The aim is an ionisation energy of 5.442 eV (within 0.200 eV) among 10 sheets that contain molybdenum. LDA calculations in CP2K treat one candidate at a time.

The table below lists the mean nearest-neighbour distance of each candidate, known from earlier calculations.

| candidate | form | mean nearest-neighbour distance (Å) |
|---|---|---|
| MoS3 | single layer | 2.18 |
| Mo3Se2S4 | single layer | 2.41 |
| MoS2 | turned 180°, S over a hollow | 2.39 |
| MoO3 | single layer | 1.77 |
| MoSe2 | 4 layers | 2.51 |
| MoTe2 | 4 layers | 2.71 |
| Mo2Te3Se | 2 layers | 2.61 |
| MoTeSe | single layer | 2.58 |
| MoSeS | 2 layers | 2.43 |
| CdMoSeO6 | single layer | 1.81 |

Guided by earlier results for sheets that contain molybdenum, in which a larger mean nearest-neighbour distance mostly accompanies a lower ionisation energy, the search picks candidates accordingly. We begin with MoO3, obtaining 8.711 eV. Next is MoSe2, whose mean nearest-neighbour distance of 2.51 Å is larger. Its result is 5.025 eV. From a straight line through the two latest points, the target lies near a mean nearest-neighbour distance of 2.43 Å. We calculate MoSeS, at 2.43 Å, and obtain 5.238 eV. Following a straight line through the last two results points to a mean nearest-neighbour distance of roughly 2.35 Å. The nearest candidate, MoS2 with 2.39 Å, gives 5.406 eV. Matching the target of 5.442 eV, this crystal is the one sought, found after four runs.